This section determines, by SCAN+rVV10 calculations in VASP 6.6.1, the pressure for which the minimum direct gap of HgH4C3I2N (P-1) is 1.5 eV, within 0.1 eV. The structures used here had been relaxed previously with a separate method, r2SCAN+D3(BJ). The setting can take only the values 0, 2, 4 and 8 GPa, and no others are available for calculation.

The search begins at 0 GPa, where the result is 2.5 eV.

At the limit of the range the value obtained was higher than required. The search therefore moves inward to 2 GPa, for which the calculation gives 2.0 eV.

Drawing a straight line through the two latest results gives about 4.0 GPa for the target. The run is made at 4 GPa, the nearest available setting, and yields 1.8 eV.

A linear estimate from the last two runs places the target near 7.0 GPa. The closest available setting is 8 GPa, which gives 1.5 eV.

As this is within the tolerance of the target value, no further runs were made. The search required four runs.

The runs described above are listed in the following table in the order in which they were carried out.

```
pressure (GPa),minimum direct gap (eV)
0,2.5
2,2.0
4,1.8
8,1.5
```